A search through arsenic-doped crystals that contain silicon for a given substitution energy

Calculations with PBE in Quantum ESPRESSO, one candidate at a time, are used to find which of 14 arsenic-doped crystals that contain silicon has a substitution energy of 0.89 eV, allowing 0.06 eV.

For every candidate, the change in volume per atom is known from previous calculations, as the following table shows.

```
candidate,crystal structure,defect,change in volume (%)
Si6GeC,R3,"As-doped, cell of 32 atoms",0.1
Si6Ge5C,P3m1,"As-doped, cell of 36 atoms",0.0
Si4Ge3C,P-43m,"As-doped, cell of 32 atoms",0.0
Si5C,P3m1,"As-doped, cell of 24 atoms",0.1
Mo3Si,Pm-3n,"As-doped, cell of 32 atoms",0.4
W2MoSi6,Immm,"As-doped, cell of 27 atoms",1.0
TiSiC2,P6_3mc,"As-doped, cell of 32 atoms",4.2
Si5Sn,P3m1,"As-doped, cell of 24 atoms",0.7
RuSi,P2_13,"As-doped, cell of 32 atoms",1.0
CoIr2Si6,P-3m1,"As-doped, cell of 36 atoms",0.7
W3MoSi8,P2/m,"As-doped, cell of 24 atoms",1.1
Si3Ge,P3,"As-doped, cell of 36 atoms",0.0
Ba3Al3SiGe2,R32,"As-doped, cell of 36 atoms",0.0
AlMo6Si,Pm-3,"As-doped, cell of 32 atoms",0.4
```

Earlier results for arsenic-doped crystals that contain silicon offer a useful guide: among them, a larger change in volume per atom mostly goes with a higher substitution energy. That pattern shapes the choice of which candidate to try.

First in line is As-doped Ba3Al3SiGe2, with a calculated substitution energy of -0.63 eV.

Being too low, the result points towards a larger change in volume per atom, so As-doped W3MoSi8 is tried next. Its change in volume per atom is 1.1 %, and it yields 1.29 eV.

Being too high, the result points towards a smaller change in volume per atom, so As-doped AlMo6Si is tried next. Its change in volume per atom is 0.4 %, and it yields 0.92 eV.

This is within the tolerance of the target value, so this crystal is the answer.